For ZrHf3O8 (Amm2), the shear strain between [010] and [100] is sought that gives a minimum direct gap of 6.41 eV, with a tolerance of 0.01 eV. All runs use HSE06@PBE in GPAW. Before these calculations, all structures were relaxed with PBE. The protocol allows calculations at 0, +1.12, +2.25 and +3.38 % and at no intermediate or further settings.

First setting: 0 %. Result: 6.46 eV. The first run used an end setting of the range and its result was too high, so only settings on one side remain. The next is +1.12 %, which gives 6.41 eV. This meets the target of 6.41 eV within the tolerance, and the search stops here.